Objective: a maximum zone-centre phonon frequency without LO shift of 939.8 cm⁻¹ ± 2.0 cm⁻¹ for Si3GeO8 (Immm), reached by adjusting the pressure. Method: PBEsol, run in the unnamed code. The search is confined to 0, 2, 4, 6 and 8 GPa, since runs are possible at these settings only.

The first run, at 0 GPa, gives 903.6 cm⁻¹. Setting 4 GPa was chosen next. The first run, at the end of the available range, had given a value below the target, which leaves only settings on one side. The run with 4 GPa gives 921.9 cm⁻¹. By a linear estimate the target lies at about 7.9 GPa. The nearest setting, 8 GPa, is run next and gives 939.4 cm⁻¹. This is within tolerance of the target, and the search ends.

Below is the complete list of runs, in the order in which they were performed.

| pressure (GPa) | max. phonon at Γ, no LO shift (cm⁻¹) |
|---|---|
| 0 | 903.6 |
| 4 | 921.9 |
| 8 | 939.4 |